## The density of SnP (rock salt) as a function of share of P replaced by As

Calculations with PBEsol, run in VASP, were set up to find the share of P replaced by As at which the density of SnP (rock salt) reached 6.20 g/cm³, give or take 0.05 g/cm³. Only a fixed set of settings was available for the simulations: 0, 25, 50, 75 and 100 %.

The first run, at 50 %, gave 6.43 g/cm³. The value was above the target, but one run gave no direction, so the next was made at 100 %, giving 6.89 g/cm³.

The last two runs, joined by a straight line, pointed to roughly 25 %. At 25 %, the closest setting on offer, the result was 6.19 g/cm³. That was close enough to 6.20 g/cm³, and the search ended after three runs.